Determination of the biaxial strain in the (001) plane at which Hf3Ni2Si3 (Cmcm) attains a specified density

For Hf3Ni2Si3 (Cmcm), the biaxial strain in the (001) plane is to be found at which the density equals 10.306 g/cm³ within 0.010 g/cm³. Runs are made with LDA in VASP. Only the settings 0, +0.5, +1 and +1.5 % can be used for runs.

At 0 %, a value of 10.511 g/cm³ is obtained.

Because stretching a crystal usually lowers its density, a value that is too high indicates on which side the search should continue. Accordingly, +0.5 % is tried next, and 10.438 g/cm³ is obtained.

From a straight line through the two latest points, the target is expected at about +1.40 %. A run at +1.5 %, the nearest possible setting, gives 10.302 g/cm³.

The result agrees with the target, 10.306 g/cm³, to within the tolerance. The search is therefore stopped.